### CsBa2AsBr2 (P-6m2): matching a target strain normal to the plane by varying the biaxial strain in the (0001) plane

The task was to set the biaxial strain in the (0001) plane so that CsBa2AsBr2 (P-6m2) had a strain normal to the plane of -0.473 %, within 0.090 %. Calculations with PBEsol in GPAW answered it. The available settings were -1.5, -0.75, +0.75 and +1.5 %. No others could be used.

The first run was at +1.5 %. It gave -0.878 %. The current value was too low. The next step followed from the fact that a crystal that is stretched in a plane usually gets thinner across it. We chose +0.75 %. It gave -0.444 %. That met the tolerance. The search was over after two runs.